## Search over pressure for a chosen lattice parameter c of Sc (hcp)

I want to know at which pressure the lattice parameter c of Sc (hcp) reaches 5.04 Å, within 0.01 Å. I answer this with PBEsol calculations in VASP. The available runs cover 0, 1.5, 3 and 6 GPa and nothing in between.

My first calculation is at 0 GPa. It gives 5.08 Å. With the value too high, I used what is known from physics: pressure usually shortens the lattice parameters. That pointed me to 1.5 GPa, and the run gave 5.04 Å. This lies close enough to the target of 5.04 Å, and I stopped after two runs.